The shear modulus of ZrB2 (P6/mmm) should come to 106.99 GPa, within 5.00 GPa. The share of Zr replaced by Al that achieves this is sought with PET-OMAD-S in UPET. The available settings are 0, 33.3, 66.7 and 100 %, and nothing in between can be run.

Run one: 66.7 %, giving 140.49 GPa. That is too high. One run cannot show which way to go, so a second one follows at 33.3 %. It gives 176.58 GPa.

From the last two runs, a linear estimate gives roughly 98 %. 100 % is the nearest setting on offer, and it yields 104.83 GPa. This lies within the tolerance. Done in three runs.